Selection of a candidate from crystals that contain tin on the basis of elastic constant C13

Which of 13 crystals that contain tin has an elastic constant C13 of 95.61 GPa within 3.00 GPa? To answer this, candidates were calculated one after another using r2SCAN+rVV10 as implemented in the unnamed code. The volume per atom of each candidate, as known from earlier calculations, is listed in the table below.

<table>
<tr><th>candidate</th><th>volume per atom (Å³)</th></tr>
<tr><td>Ge3Sn (P-4m2)</td><td>25.5</td></tr>
<tr><td>Sn3I5Br (P3m1)</td><td>39.6</td></tr>
<tr><td>MgZnSn2O6 (R3)</td><td>11.2</td></tr>
<tr><td>SnSb2O6 (R3)</td><td>14.5</td></tr>
<tr><td>TiSnPb2O6 (P4mm)</td><td>13.1</td></tr>
<tr><td>PtSnS4 (P-3m1)</td><td>21.0</td></tr>
<tr><td>NbSnS4 (P-3m1)</td><td>21.3</td></tr>
<tr><td>SnSeS (P3m1)</td><td>24.7</td></tr>
<tr><td>TiSnSeS3 (P3m1)</td><td>22.0</td></tr>
<tr><td>ZrTiSn2O6 (R3m)</td><td>13.4</td></tr>
<tr><td>GeSn2Se2S (P3m1)</td><td>24.9</td></tr>
<tr><td>BaSnO2 (P4mm)</td><td>18.0</td></tr>
<tr><td>SiSnS4 (P-4m2)</td><td>23.3</td></tr>
</table>

For crystals that contain tin, earlier calculations indicate that the elastic constant C13 is mostly lower where the volume per atom is larger. This relation informed the order in which candidates were examined.

The calculation for BaSnO2, the first candidate, gives 53.49 GPa. Being below the target, this result points to a smaller volume per atom. MgZnSn2O6, with 11.2 Å³, was therefore calculated next and gives 97.21 GPa. The search thus ends with this crystal, whose value agrees with the target of 95.61 GPa within the tolerance.